**Tuning the mean nearest-neighbour distance of AuPd (R-3m) by varying the biaxial strain in the (0001) plane**

Using PBEsol in VASP, we searched for the biaxial strain in the (0001) plane at which AuPd (R-3m) has a mean nearest-neighbour distance of 2.800 Å, within 0.001 Å. Only 0, +0.75, +1.5 and +2.25 % are available as settings for the runs.

The run at 0 % gives 2.807 Å.

An extreme setting was tried first. It gave a value that was too high, which left settings on one side only. The second run, with +0.75 %, gave 2.800 Å.

The result is close enough to 2.800 Å, so no further runs were needed.